# Finding a crystal with a set band gap among crystals that contain indium

Using HSE06 in PySCF, calculate the band gap of 13 crystals that contain indium one by one until one comes to 2.3 eV within 0.1 eV. The crystal structures used here come from relaxations done with PBEsol. The table gives the mean atomic mass of every candidate, already known before the search.

| candidate | structure | mean atomic mass (u) |
|---|---|---|
| In4As3P | P-43m | 89.4 |
| In2Cu2SeS3 | C2 | 66.5 |
| In4AsP3 | Amm2 | 78.4 |
| Al2GaInSb4 | P3m1 | 90.7 |
| In3P2N | P3m1 | 70.1 |
| AlInP2 | Pmn2_1 | 50.9 |
| In3As2P | P3m1 | 87.5 |
| Al2InAs3 | P3m1 | 65.6 |
| InAlSb2 | Pmn2_1 | 96.3 |
| GaInP2 | P-4m2 | 61.6 |
| AlIn3P4 | P3m1 | 61.9 |
| ScInAg2O4 | P-3m1 | 54.9 |
| In3AuAs2Se2 | P-4m2 | 106.2 |

Earlier results for crystals that contain indium show that those with a higher mean atomic mass mostly have a smaller band gap. Used this to choose the next candidate. The first crystal calculated is InAlSb2, giving 1.0 eV. Going to a lower mean atomic mass because the value is too low: Al2InAs3, mean atomic mass 65.6 u, result 1.6 eV. Too low, so next a crystal with a lower mean atomic mass: AlInP2 (mean atomic mass 50.9 u), which gives 2.3 eV. This is the crystal sought (target 2.3 eV). Search stopped after three runs.